## Finding a crystal with a set volume per atom among crystals of space group R-3m

Task: among 13 crystals of space group R-3m, find one with a volume per atom of 25.226 Å³ ± 0.600 Å³. Each candidate is calculated separately with PBEsol in VASP.

The candidates and their known mean atomic mass:

| candidate | mean atomic mass (u) |
|---|---|
| TiVO4 | 27 |
| Sr2InTlHg4 | 162 |
| Ta2Al3Co | 84 |
| Ti3Ni3O8 | 32 |
| AlAgS2 | 50 |
| Sn2SeS | 87 |
| CoCu2Ag | 73 |
| Co3Rh | 70 |
| Sc3GaN4 | 33 |
| TaCr4C5 | 45 |
| BaSrMnWO6 | 56 |
| LuY2B6 | 46 |
| TaV2B6 | 39 |

Guide for the choice: in earlier results for crystals of space group R-3m, the volume per atom was mostly larger where the mean atomic mass was higher. Starting with TiVO4, the volume per atom comes out at 8.880 Å³. Below the target. Next is Sr2InTlHg4, whose mean atomic mass is higher at 162 u, with a result of 26.134 Å³. Since that is too high, Ta2Al3Co, with a lower mean atomic mass of 84 u, is next. Result: 14.410 Å³. The value falls short of the target, so the next candidate has a higher mean atomic mass. Sn2SeS, at 87 u, gives 24.947 Å³. This crystal is the one sought, and the search ends here.